The task is to find, among 10 crystals of space group I4_1/amd, a crystal whose elastic constant C11 is 258.08 GPa to within 9.00 GPa. Candidates are computed one by one with PBEsol in VASP. From earlier calculations, the candidates have these values of formation energy:

| candidate | formation energy (eV/atom) |
|---|---|
| ZrO2 | -3.52 |
| LiInS2 | -0.89 |
| TiO2 | -3.16 |
| ScAsO4 | -2.33 |
| ScPO4 | -3.03 |
| SrCu2O2 | -1.42 |
| LuInN2 | -0.88 |
| LaVO4 | -3.12 |
| HfO2 | -3.65 |
| ScInN2 | -0.92 |

We choose with a rule drawn from earlier results for crystals of space group I4_1/amd: a higher formation energy mostly means a lower elastic constant C11.

We start with TiO2, whose elastic constant C11 comes out as 357.95 GPa. Too high. The next candidate, ScAsO4, has a higher formation energy (-2.33 eV/atom) and gives 255.82 GPa. Since the result lies within the tolerance, this is the crystal sought and no further candidates need checking.